**A crystal with a chosen Young's modulus among crystals that contain aluminium**

For 12 crystals that contain aluminium I look for a Young's modulus of 82.8 GPa, allowing 7.0 GPa. The Young's modulus is calculated in SevenNet 0.13.0 with SevenNet-0, one candidate after another. For each candidate, the table gives its formation energy from earlier calculations.

| candidate | structure | formation energy (eV/atom) |
|---|---|---|
| YScAlInO6 | R3 | −2.818 |
| AlGaW2S8 | Cm | −0.585 |
| LaY5Al2O12 | Cm | −3.444 |
| YAl2InN4 | C2/m | −0.865 |
| Zn4AlInO7 | P6_3/mmc | −1.796 |
| ThAlRh | P-62m | −0.944 |
| Al5Ag2 | R-3m | 0.000 |
| Al2In4SbAs4P | P1 | −0.287 |
| AlInO3 | R32 | −2.226 |
| Al3CoNi3Pt | Pm | −0.626 |
| YSc4Al2N7 | Cm | −1.617 |
| AlGa2Ag3Se6 | C2 | −0.501 |

Among crystals that contain aluminium, a higher formation energy has mostly gone with a lower Young's modulus in earlier results. I let this guide which candidate to try.

Beginning with YSc4Al2N7, I get 269.8 GPa.

That is too high, so I turn to a crystal with a higher formation energy: Al5Ag2, whose formation energy is 0.000 eV/atom. It gives 58.7 GPa.

A straight line through the last two results puts the target at a formation energy of about −0.185 eV/atom. Of the candidates left, Al2In4SbAs4P comes nearest with −0.287 eV/atom, and it gives 53.1 GPa.

The result for Al2In4SbAs4P moved away from the target, against the rule of thumb, so formation energy is not all that counts. I continue the search. To bring the value up I take Al3CoNi3Pt, whose formation energy of −0.626 eV/atom is lower. It yields 141.1 GPa.

The linear estimate through the last two points is a formation energy of −0.401 eV/atom. The nearest candidate still open is AlGa2Ag3Se6, with −0.501 eV/atom. The result is 36.6 GPa.

Since the result lies below the target, I choose a candidate with a lower formation energy. It is AlGaW2S8 (−0.585 eV/atom), and the result is 79.0 GPa.

With this result the crystal matches the target, and I stop.